Question: what strain along [0001] under uniaxial stress gives NbW2CN2 (P-6m2) a transverse strain of 0.57 %, within 0.06 %? Runs at several settings with LDA in VASP 6.6.1 answer it. Possible runs are restricted to the settings -2.4, -1.2, +1.2 and +2.4 %.

We start at +2.4 % and obtain -0.53 %. Current value: too low. Because a crystal that is stretched in one direction usually shrinks across it, the search moves toward +1.2 %. Result: -0.28 %. Drawing a straight line through the last two points puts the target near -2.9 %. We run at -2.4 %, the closest setting, and get 0.58 %. This is within the tolerance, so the search stops here.